This search runs through 13 crystals that contain antimony to find an elastic constant C11 of 103 GPa, allowing 8 GPa. Calculations with r2SCAN in the unnamed plane-wave code are done for one crystal at a time.

For each candidate, the volume per atom is already available from previous calculations.

| candidate | structure | volume per atom (Å³) |
|---|---|---|
| KGeSb | P6_3mc | 32.149 |
| GaInSb2 | P-4m2 | 31.961 |
| LaSb | rock salt | 35.325 |
| Al4GeSb2Se | I-42m | 26.572 |
| Ga2InSbAs2 | P3m1 | 26.738 |
| Nb3Sb | Pm-3n | 18.406 |
| Mo2SbP | P-6m2 | 16.835 |
| Cs2InSbBr6 | Fm-3m | 39.744 |
| ThSb2 | P4/nmm | 29.801 |
| Ga4SbAs2P | P3m1 | 23.568 |
| Ba2LaSbO6 | R-3 | 16.163 |
| Al2GaInSb4 | P-4m2 | 30.653 |
| GaInSbP | R3m | 27.435 |

Previous results for crystals that contain antimony relate the two properties. Those with a larger volume per atom mostly have a lower elastic constant C11, and this directs the choice.

GaInSb2 is calculated first and gives an elastic constant C11 of 87 GPa. The value lies below the target. Next comes Al2GaInSb4, which has a smaller volume per atom, namely 30.653 Å³, and gives 98 GPa. The target was 103 GPa. This crystal meets it within the tolerance, so the search stops here.